Screening crystals of space group P4/mmm for a given maximum zone-centre phonon frequency without LO shift

Which of 13 crystals of space group P4/mmm has a maximum zone-centre phonon frequency without LO shift of 292.8 cm⁻¹, within 20.0 cm⁻¹? The maximum zone-centre phonon frequency without LO shift is calculated with r2SCAN in VASP, one candidate at a time. The following values of mean nearest-neighbour distance for the candidates come from earlier calculations.

\begin{tabular}{lr}
\hline
candidate & mean nearest-neighbour distance (Å) \\
\hline
AlInPt6 & 2.746 \\
VIr & 2.661 \\
Zr2CN & 2.323 \\
Ba2SeS & 3.283 \\
PtRu & 2.714 \\
TiPbSO2 & 2.234 \\
HfTiN2 & 2.198 \\
HfMoN2 & 2.205 \\
VGa & 2.632 \\
Ge2SeS & 2.756 \\
PtW & 2.719 \\
ZrAl & 2.990 \\
Ca2MgPN & 2.407 \\
\hline
\end{tabular}

Earlier results for crystals of space group P4/mmm show that those with a larger mean nearest-neighbour distance mostly have a lower maximum zone-centre phonon frequency without LO shift, and this guides the choice.

Calculated first, Ge2SeS gives a maximum zone-centre phonon frequency without LO shift of 124.9 cm⁻¹.

That is too low, so a crystal with a smaller mean nearest-neighbour distance comes next: Ca2MgPN, with 2.407 Å. It gives 590.4 cm⁻¹.

A straight line through the last two results puts the target at a mean nearest-neighbour distance of about 2.630 Å. Of those left, VGa comes nearest (2.632 Å), and it gives 293.8 cm⁻¹.

It is therefore the crystal that was sought, and no further candidates need checking.